Tuning the mean nearest-neighbour distance of InS (single layer) through the biaxial strain in its plane

The mean nearest-neighbour distance of InS (single layer) depends on the biaxial strain in its plane. We look for the biaxial strain in its plane that gives 2.575 Å, within 0.001 Å. For this we run PW91 calculations in SIESTA. Only a fixed set of settings is available. These are -1, -0.5, 0, +0.5 and +1 %.

We start at -1 %. The result is 2.566 Å. The last result was too low. The next step follows from the fact that stretching a crystal usually moves its atoms apart. We therefore try -0.5 %. The run gives 2.571 Å. Draw a straight line through the last two results. It meets the target near -0.10 %. The closest setting we can use is 0 %, which gives 2.575 Å. This result matches 2.575 Å within the tolerance. So the search is complete.